We calculate the lattice parameter a of 8 crystals of the NiAs type one by one with rVV10 in the unnamed plane-wave code until one lands within 0.0200 Å of 4.0013 Å.

Each candidate's mean atomic mass is already known and appears below.

```json
[
  {"candidate": "GeTe", "mean atomic mass (u)": 100.1},
  {"candidate": "AlCu", "mean atomic mass (u)": 45.3},
  {"candidate": "GeS", "mean atomic mass (u)": 52.3},
  {"candidate": "TiCu", "mean atomic mass (u)": 55.7},
  {"candidate": "CuBi", "mean atomic mass (u)": 136.3},
  {"candidate": "SnS", "mean atomic mass (u)": 75.4},
  {"candidate": "GeSe", "mean atomic mass (u)": 75.8},
  {"candidate": "CuSn", "mean atomic mass (u)": 91.1}
]
```

The choice draws on earlier results for crystals of the NiAs type: where the mean atomic mass is higher, the lattice parameter a is mostly larger as well.

We start with SnS, which gives 4.0491 Å. That is too high, so the next candidate has a lower mean atomic mass: TiCu, at 55.7 u. It gives 3.9999 Å. This crystal meets the target of 4.0013 Å, so the search ends after two runs.